**Finding a crystal with a required mean nearest-neighbour distance among crystals of two elements**

The task is to find, among 9 crystals of two elements, a crystal whose mean nearest-neighbour distance is 2.6328 Å, allowing a deviation of 0.0300 Å. We calculate the candidates one after another with r2SCAN+rVV10 in VASP. To guide the search we use the mean atomic mass, which is known for each candidate and shown in the following table.

```
candidate,structure,mean atomic mass (u)
IrRu3,Pmm2,123.86
LaSb,rock salt,130.34
VO,rock salt,33.47
HfSe2,P4_2/nmc,112.14
SnO,wurtzite,67.35
PbO2,rutile,79.73
CaIr2,cubic Laves,141.51
PdS2,Pa-3,56.85
WS2,Pa-3,82.65
```

For crystals of two elements, earlier results suggest a simple rule: where the mean atomic mass is higher, the mean nearest-neighbour distance is mostly larger as well. We let this rule guide the search. We begin with CaIr2. Its mean nearest-neighbour distance comes out as 2.8129 Å. The result lies above the target. We therefore turn to IrRu3, which has a lower mean atomic mass of 123.86 u, and obtain 2.6484 Å. This is the crystal we were looking for, and the search ends here after two runs.